The task is to find the shear strain between [100] and [010] at which Zr3HfO8 (Pmm2) has a minimum direct gap of 4.22 eV, to within 0.02 eV. The minimum direct gap is calculated with PBE in GPAW 26.7.0. We are restricted to runs at 0, +2.25, +4.5 and +6.75 %.

We start at +6.75 %. The result is 3.84 eV.
Next comes +2.25 %, which gives 4.13 eV. It is chosen because the first run, made at the extreme setting, gave a value that was too low, so only settings on the opposite side are left to try.
From a straight line through the two latest points, the target should be near +0.9 %. At 0 %, the nearest possible setting, we get 4.22 eV.
No more runs are needed, since this result is within the tolerance of the target.